For CoNiB (Fmmm), the pressure is sought at which the maximum atomic spin moment comes to 0.658 μB, with a tolerance of 0.008 μB. Each run is an LDA calculation in CP2K. The geometries had been optimized with PBEsol prior to the calculations reported here. Calculations are available only at 0, 4, 8 and 16 GPa.

A first calculation at 0 GPa yields 0.717 μB. A value that is too high at the extreme setting of the range leaves only one direction open. The search continued with 8 GPa and obtained 0.636 μB. A straight line through the last two runs reaches the target at about 5.8 GPa. The nearest available setting is 4 GPa, which gives 0.675 μB. The search ends without a suitable setting. The target 0.658 μB lies between the results for the neighbouring settings 4 GPa and 8 GPa, but neither falls within the tolerance. The closest is 4 GPa, with 0.675 μB, and a straight line between the two results reaches the target at about 5.7 GPa.

All runs described in this section are collected in the following table, in the order in which they were performed.

```
pressure (GPa)	max. spin moment of an atom (μB)
0	0.717
8	0.636
4	0.675
```